Among 11 crystals of space group P6/mmm, a crystal is sought whose density is 9.73 g/cm³, to within 0.30 g/cm³. For this purpose the density is calculated candidate by candidate with PBE using VASP. Values of the mean atomic mass, known beforehand for every candidate, are collected in the following table.

\begin{tabular}{lr}
\hline
candidate & mean atomic mass (u) \\
\hline
Sc2BP3 & 32 \\
Y2S & 70 \\
BiO & 112 \\
Mg3Te & 50 \\
W2Cl & 134 \\
Lu3Pb3As2 & 162 \\
AuW2N3 & 101 \\
CuRu2 & 89 \\
Ba5Y3 & 119 \\
Hf2TiB2 & 85 \\
Ca3Ru2Te & 75 \\
\hline
\end{tabular}

For crystals of space group P6/mmm, a higher mean atomic mass has mostly been found to go with a higher density in earlier results, and the choice of the next candidate is guided accordingly. The search begins with Sc2BP3, and its density is found to be 3.26 g/cm³. This result is too low, so a crystal with a higher mean atomic mass is taken next: AuW2N3, with a mean atomic mass of 101 u. It gives 11.72 g/cm³. From a straight line through the two most recent results, a mean atomic mass of about 85 u is expected to meet the target. The next candidate is Hf2TiB2, whose mean atomic mass of 85 u comes closest, and the result is 8.71 g/cm³. A straight line through the last two points meets the target at a mean atomic mass of about 90 u. The candidate nearest to this among those left is CuRu2 (89 u), which gives 10.68 g/cm³. It is expected, on the evidence of the completed runs and of the search rule, that the wanted crystal has a mean atomic mass between 85 u and 89 u. No untried candidate is found in this interval, so the search ends here. Of the crystals computed, CuRu2 came closest, with 10.68 g/cm³.